Problem: at which shear strain between [0001] and [11-20] does the mean nearest-neighbour distance of LiNbO3 (R3c) reach 1.893 Å, within 0.001 Å? Calculations with HSE06 in VASP answer this. The set of settings for which results can be obtained is limited to 0, +2.25, +4.5 and +6.75 %.

At 0 %, the first run yields 1.906 Å. The first run used a setting at one end of the range, and its value was too high. Only settings on one side remain, so the next run uses +2.25 %. It gives 1.899 Å. A straight line through the last two runs reaches the target at about +4.2 %. The nearest available setting is +4.5 %, which gives 1.893 Å. The deviation from the target 1.893 Å is within the tolerance. The search ends here.